Which pressure gives Ge2PbC (P3m1) a Fermi velocity of 7.5 ×10⁵ m/s within 0.1 ×10⁵ m/s? Calculations with r2SCAN+rVV10 in VASP answer this. Calculations are available only at 0, 2, 4 and 6 GPa.

We start at 4 GPa and obtain 8.0 ×10⁵ m/s. This is too high, and one run does not show which way to go. A second run at 2 GPa gives 7.7 ×10⁵ m/s. The last two runs, joined by a straight line, point to about 0.7 GPa. At 0 GPa, the nearest setting available, the result is 7.5 ×10⁵ m/s. That matches the target of 7.5 ×10⁵ m/s within the tolerance, and the search stops here.